The question addressed by these LDA calculations in VASP is at which strain along [001] under uniaxial stress the volume per atom of BaCl2 (fluorite) equals 30.78 Å³, within a tolerance of 0.01 Å³. Only the settings 0, +0.5, +1 and +1.5 % were available for the runs.

Starting from 0 %, the first result is 30.66 Å³.

At this point the result is too low. It is known that stretching a crystal usually gives it more volume. This points the search toward +1 %, where the value is 30.77 Å³.

The result lies within the tolerance, and the search is complete after two runs.